**Finding the biaxial strain in the (11-20) plane that gives In3Ni2 (P-3m1) a set density**

Target: a density of 8.640 g/cm³ for In3Ni2 (P-3m1), within 0.010 g/cm³. Calculations with PET-OMAD-S in UPET 0.3.1 search over biaxial strain in the (11-20) plane. Only the settings -1, 0, +1 and +2 % are available for runs.

At 0 %, the result is 8.833 g/cm³. It is known that stretching a crystal usually lowers its density. With the current value too high, the next setting is +1 %, giving 8.736 g/cm³. A linear estimate from the last two runs puts the target near +2.0 %. The closest setting, +2 %, yields 8.643 g/cm³. That meets the target of 8.640 g/cm³ within tolerance. The search stops here, after three runs.